Using PBEsol in Quantum ESPRESSO 7.5, we look for the biaxial strain in the (0001) plane at which the elastic constant C11 of SiGe (wurtzite) comes to 183.20 GPa, with a tolerance of 1.00 GPa. Our runs are limited to the settings -2.4, -1.6, -0.8 and 0 %.

The first run, at 0 %, gives 167.15 GPa. I start at one end of the range, and the result falls short. This leaves settings on one side only. With −0.8 %, the value becomes 175.04 GPa. From a linear estimate based on the last two runs, we expect the target near −1.63 %. We run at −1.6 %, the closest available setting, and obtain 182.57 GPa. The search stops here, with three runs in total, because this value matches 183.20 GPa closely enough.